### Search among crystals of four elements for a target minimum direct gap

Which of 9 crystals of four elements has a minimum direct gap of 0.61 eV, within 0.05 eV? The minimum direct gap is calculated with HSEsol in VASP 6.6.1, one candidate at a time. The crystal structures were relaxed beforehand with r2SCAN+rVV10.

Candidates, with their mean atomic mass as already known:

```
candidate,mean atomic mass (u)
ScGe2SbTe5 (P3m1),105.6
Bi3SbTe5Se (Cm),146.6
Al2B4As3N3 (Amm2),30.3
Sc6Sn3Te11Se (Cm),100.4
Ge2BiSb3Te8 (Pm),124.3
ScPbPBr2 (P-6m2),88.6
Sn3Sb6Te11Se (Cm),122.3
ScGe2SbS5 (P3m1),52.5
PdH12N6O4 (C2/m),11.6
```

Among crystals of four elements, a higher mean atomic mass has mostly gone with a smaller minimum direct gap in earlier results. The search uses this as a guide.

1. Run 1: Sc6Sn3Te11Se, with a minimum direct gap of 1.12 eV.
2. The value is too high. The candidate Bi3SbTe5Se has a higher mean atomic mass, 146.6 u, and its result is 0.58 eV.

This crystal is the one sought, and the search stops after two runs.